The biaxial strain in the (001) plane at which Sn (Imma) reaches a given volume per atom

At what biaxial strain in the (001) plane does the volume per atom of Sn (Imma) come to 25.20 Å³, within 0.06 Å³? This is answered by calculations with LDA, carried out in VASP. Within this data set, results can only be looked up at -4.5, -3, -1.5 and 0 %.

The first setting tried is 0 %, and the result is 26.36 Å³. We know that stretching a crystal usually gives it more volume. With the value so far too high, the next run is placed at -1.5 %. It gives 25.76 Å³. A linear estimate from the last two runs gives about -2.9 %. The next run is therefore at -3 %, the nearest available setting, and the result is 25.36 Å³. The result came closer to the target but did not reach it, so the search continues to -4.5 %. There the result is 25.20 Å³. That lies close enough to the target of 25.20 Å³, so no further runs are needed.